## Choosing the pressure that gives Mg2SeS (P3m1) a wanted volume per atom

At which pressure does the volume per atom of Mg2SeS (P3m1) come to 23.10 Å³, within 0.08 Å³? This is answered with calculations in SIESTA 5.4.2, using PBEsol. Runs can be carried out at 0, 1, 2 and 4 GPa and at no other settings.

We begin with a run at 0 GPa. This gives 24.82 Å³. The current value is too high. From physics, pressure lowers the volume per atom. The search therefore moves to 1 GPa. This run gives 24.34 Å³. A straight line through the two latest runs suggests about 3.6 GPa. The run is made at 4 GPa, the closest available setting. It gives 23.14 Å³. This is within the tolerance of the target. The search stops here.